Goal: among 9 crystals of 5 elements, one with a band gap of 2.579 eV, within 0.100 eV. The band gap is calculated per candidate with WC in Quantum ESPRESSO. These calculations start from structures relaxed with PBE.

The mean atomic mass of every candidate is already known and is listed below.

<table>
<tr><th>candidate</th><th>structure</th><th>mean atomic mass (u)</th></tr>
<tr><td>ZrHfTi3W3Si8</td><td>Pmm2</td><td>74.34</td></tr>
<tr><td>ScAlGaInO6</td><td>Cm</td><td>35.25</td></tr>
<tr><td>KNaPt4Se3S3</td><td>Cm</td><td>97.96</td></tr>
<tr><td>HfNbCo4Mo2Si4</td><td>Pm</td><td>67.61</td></tr>
<tr><td>Rb2Al2BiSbO7</td><td>P3m1</td><td>51.36</td></tr>
<tr><td>CsLaZrHfO6</td><td>Cm</td><td>63.75</td></tr>
<tr><td>Al2Cu2SbPCl2</td><td>C2</td><td>50.59</td></tr>
<tr><td>LuScAlGaO6</td><td>Cm</td><td>41.26</td></tr>
<tr><td>BaCaLiMgZn2</td><td>Pm</td><td>56.57</td></tr>
</table>

Within crystals of 5 elements, earlier results show that the band gap is mostly smaller when the mean atomic mass is higher. Candidates are chosen with this in mind.

First we calculate HfNbCo4Mo2Si4: the band gap is 0.000 eV. This is too low, so the next candidate has a lower mean atomic mass: ScAlGaInO6, with 35.25 u. It gives 2.625 eV. This crystal is the one that was looked for, and the search ends.